## Which of the crystals of space group R-3m has the wanted mean nearest-neighbour distance

Which of these 14 crystals of space group R-3m reaches a mean nearest-neighbour distance of 3.056 Å, to within 0.030 Å? Candidates were calculated one by one, PW91 in GPAW. The table lists the candidates and their mean atomic mass, which is known in advance.

| candidate | mean atomic mass (u) |
|---|---|
| ZrVC2 | 42 |
| SrCaF4 | 34 |
| ZrCdN2 | 58 |
| CoPtO2 | 72 |
| KBiS2 | 78 |
| BaMgS2 | 56 |
| Mg6AsP3 | 31 |
| PtIr | 194 |
| SrMgS2 | 44 |
| AgBiS2 | 95 |
| ZnPbS2 | 84 |
| BaSrF4 | 50 |
| SrZrN2 | 52 |
| Cd | 112 |

Among crystals of space group R-3m, a higher mean atomic mass has mostly gone with a larger mean nearest-neighbour distance in earlier results, so the search uses that.

The calculated mean nearest-neighbour distance of SrMgS2, the first candidate, is 2.766 Å.

Below target, so the next candidate has a higher mean atomic mass: ZnPbS2 at 84 u. It gives 2.698 Å.

ZnPbS2 breaks the expected trend, which shows that mean atomic mass does not account for everything. Since the value is too low, a higher mean atomic mass is needed. Cd, with 112 u, gives 3.061 Å.

This crystal meets the target within the tolerance. Total: three runs.